### Which of the crystals of three elements has the wanted effective hole mass

There are 13 crystals of three elements to choose from. We want one whose effective hole mass is 1.0 mₑ, to within 0.1 mₑ. The effective hole mass is calculated for each candidate in turn, with Quantum ESPRESSO 7.5 at the PW91 level. The crystal structures were relaxed beforehand with PBEsol. Earlier calculations cover the minimum direct gap of each candidate. The values are collected in this table.

| candidate | minimum direct gap (eV) |
|---|---|
| ScBN2 (P3m1) | 2.01 |
| AlInP2 (R3m) | 1.61 |
| PbZrO3 (P4mm) | 2.69 |
| YAlN2 (P3m1) | 2.47 |
| MgZnSe2 (P3m1) | 1.65 |
| Li2CuCl3 (P-3m1) | 2.58 |
| La2SO2 (P-3m1) | 3.30 |
| LiSbS2 (P-3m1) | 1.16 |
| GeSnO4 (Cmmm) | 0.95 |
| GaInN2 (P3m1) | 0.38 |
| Al2AsP (Cm) | 1.74 |
| AlBiO3 (R3c) | 3.04 |
| LiAgH2 (R-3m) | 0.87 |

Among crystals of three elements, a larger minimum direct gap mostly goes with a larger effective hole mass. This comes from earlier results. It helps us pick the next candidate.

The search begins with AlBiO3, which gives 1.5 mₑ.

Too high. We move to a smaller minimum direct gap and try YAlN2 (2.47 eV). The result is 1.9 mₑ.

The result for YAlN2 moved away from the target, against the rule of thumb. So the minimum direct gap is not all that matters. Since the value is too high, we look for a smaller minimum direct gap. AlInP2 has 1.61 eV. It gives 0.3 mₑ.

From a linear estimate, the target sits at a minimum direct gap of about 1.99 eV. ScBN2 (2.01 eV) is the closest candidate left. We get 1.0 mₑ.

This crystal matches the target within the tolerance. The search is done.